In this example we search 16 crystals that contain vanadium for one with a density of states near the Fermi level of 0.407 states/eV per atom, within 0.020 states/eV per atom. Each candidate's density of states near the Fermi level is calculated in turn with PBEsol in SIESTA. Earlier calculations provide the following values of the volume per atom for the candidates.

```
candidate	volume per atom (Å³)
VGeSnC (Pmm2)	18.6
HfV3Si4 (Pm)	14.0
CsV2P2 (I4/mmm)	22.1
Ta3VC4 (Pm-3m)	10.5
VMo7 (P4/mmm)	15.1
VSiC2 (P6_3mc)	11.0
TaVRe (Imma)	15.4
VSbC2 (P6_3mc)	14.0
TiVSi2 (P2_1/m)	13.7
V2NiPt3Si2 (Pm)	13.7
HfVW2Si4 (Pmm2)	14.9
NbVN2 (P3m1)	11.7
NbV2C (Cmcm)	11.7
VPtTe4 (P2/m)	25.2
VSnPbC (P3m1)	20.6
VZn2Ge (P4/mmm)	13.7
```

A helpful pattern from earlier results on crystals that contain vanadium is that a larger volume per atom usually comes with a higher density of states near the Fermi level. We follow it when choosing.

The first candidate is VSnPbC. Its density of states near the Fermi level comes out as 0.798 states/eV per atom.

We are above the target, so we go to Ta3VC4, whose volume per atom is smaller at 10.5 Å³. This gives 0.417 states/eV per atom.

That is close enough to the target of 0.407 states/eV per atom, so the search ends with this crystal.